Looking for a target band gap among crystals that contain magnesium

Which of these 9 crystals that contain magnesium reaches a band gap of 3.93 eV (within 0.20 eV)? We check one candidate after another with r2SCAN calculations in VASP. The structures used here come from an earlier relaxation with PBEsol.

For each candidate the mean atomic mass is already available:

| candidate | structure | mean atomic mass (u) |
|---|---|---|
| MgHgSe2 | P3m1 | 95.7 |
| MgBeO2 | P3m1 | 16.3 |
| MgZrGaRu | F-43m | 71.6 |
| Mg2TiGeO6 | R3 | 26.5 |
| MgZnAl3GaO8 | R3m | 26.3 |
| KMgSb | P6_3mc | 61.7 |
| Mg2GeO4 | spinel | 26.5 |
| MgCdHg2Te4 | Pm | 131.0 |
| Mg2Bi | Amm2 | 85.9 |

In earlier results for crystals that contain magnesium, the crystals with a smaller band gap were mostly the ones with a higher mean atomic mass, so we use the mean atomic mass to guide the search.

We start with MgCdHg2Te4, which gives 0.47 eV.

Since that falls short, we go for a lower mean atomic mass. MgZrGaRu, with a mean atomic mass of 71.6 u, gives 0.00 eV.

The result for MgZrGaRu went the wrong way, so the mean atomic mass alone does not decide it. We continue with the search. To bring the value up, we choose a crystal with a lower mean atomic mass, namely MgBeO2 (16.3 u). The result is 5.33 eV.

Too high, so the next candidate should have a higher mean atomic mass. We take Mg2GeO4 (26.5 u) and get 4.05 eV.

This crystal meets the target of 3.93 eV within the tolerance, and the search ends.